The maximum zone-centre phonon frequency without LO shift of crystals that contain indium: a targeted search

Among 11 crystals that contain indium, we seek one whose maximum zone-centre phonon frequency without LO shift equals 350 cm⁻¹ within 20 cm⁻¹. The maximum zone-centre phonon frequency without LO shift is computed with PET-OMat-S in UPET 0.3.1, for a single candidate per run.

Previous calculations provide the mean nearest-neighbour distance of all candidates, and we summarise them in the table that follows.

| candidate | mean nearest-neighbour distance (Å) |
|---|---|
| Y2Sc2InN5 (C2/m) | 2.31 |
| In2Ni2Cu (P3m1) | 2.51 |
| AlGa2In3P6 (P3m1) | 2.44 |
| MgInPd2 (Heusler) | 2.81 |
| InNiCu2 (P4/mmm) | 2.65 |
| Ga3In4AsP6 (R3m) | 2.48 |
| AlIn4BN6 (P3m1) | 1.97 |
| Ga2InAsN2 (P3m1) | 2.07 |
| AlIn2SbAs4 (P3m1) | 2.63 |
| Ga2In4As3P3 (Cm) | 2.49 |
| LuMgGa3In3 (P-4m2) | 3.08 |

Previous results for crystals that contain indium suggest a rule we can use here: a larger mean nearest-neighbour distance mostly comes with a lower maximum zone-centre phonon frequency without LO shift. We pick candidates accordingly.

1. For AlGa2In3P6, the first candidate, the maximum zone-centre phonon frequency without LO shift is 426 cm⁻¹.
2. Since we are above the target, we move to a larger mean nearest-neighbour distance. In2Ni2Cu, at 2.51 Å, gives 243 cm⁻¹.
3. Joining the two latest results by a straight line, we expect the target near a mean nearest-neighbour distance of 2.47 Å. We take Ga3In4AsP6, whose mean nearest-neighbour distance of 2.48 Å is nearest, and obtain 350 cm⁻¹.

This value matches the target of 350 cm⁻¹, so the crystal is the one sought, and we stop here.